This search goes through 10 crystals of space group P3m1 to find a maximum zone-centre phonon frequency without LO shift of 865 cm⁻¹, within 20 cm⁻¹. We calculate the maximum zone-centre phonon frequency without LO shift with PBE in the unnamed plane-wave code for one crystal at a time.

The table below lists the mean nearest-neighbour distance of every candidate, taken from earlier calculations.

```
candidate,mean nearest-neighbour distance (Å)
GaCuS2,2.2705
CsAu3AsCl,2.6644
Si3PbC4,1.9242
Ge11C,2.3663
BSbP2,2.1677
ScInN2,2.1286
AlGa2As2N,2.2221
TaSi5C6,1.9175
Si3Ge13,2.4508
Cd4SeS3,2.5794
```

The choice follows a trend from earlier results for crystals of space group P3m1: those with a larger mean nearest-neighbour distance mostly have a lower maximum zone-centre phonon frequency without LO shift. The first candidate, BSbP2, gives 623 cm⁻¹. Too low, so we pick a crystal with a smaller mean nearest-neighbour distance, namely TaSi5C6 at 1.9175 Å. It yields 867 cm⁻¹. The crystal thus fulfils the condition, and the search ends after two runs.